Among 12 crystals that contain ruthenium, the aim is a formation energy of -2.253 eV/atom within 0.090 eV/atom. Candidates are calculated one after another with r2SCAN in the unnamed code.

For each candidate, earlier calculations provide the mean nearest-neighbour distance:

| candidate | structure | mean nearest-neighbour distance (Å) |
|---|---|---|
| Ru3Ge | P6_3/mmc | 2.63 |
| RuW3 | Cu3Au type | 2.79 |
| NbPtRu2 | P4/mmm | 2.75 |
| Ta2AgRu | I4/mmm | 2.83 |
| TiTaRu2 | Heusler | 2.70 |
| TaRuGe | P4/nmm | 2.61 |
| TiV4RuW2O20 | Pm | 1.74 |
| NbRuPb2O6 | P4/mmm | 2.13 |
| SrRu2PbO6 | Pmn2_1 | 2.10 |
| ZrRuPb2O6 | Fm-3m | 2.16 |
| Ba2SrRuO6 | R-3 | 2.13 |
| Ti3AlRu8 | R3m | 2.65 |

In earlier results for crystals that contain ruthenium, those with a larger mean nearest-neighbour distance were mostly the ones with a higher formation energy. This is used to pick the next candidate. The first candidate is TaRuGe, with a formation energy of -0.325 eV/atom. For TiV4RuW2O20, chosen for its smaller mean nearest-neighbour distance of 1.74 Å after a result that was too high, the calculation gives -2.226 eV/atom. That is close enough to -2.253 eV/atom, so the search stops after two runs.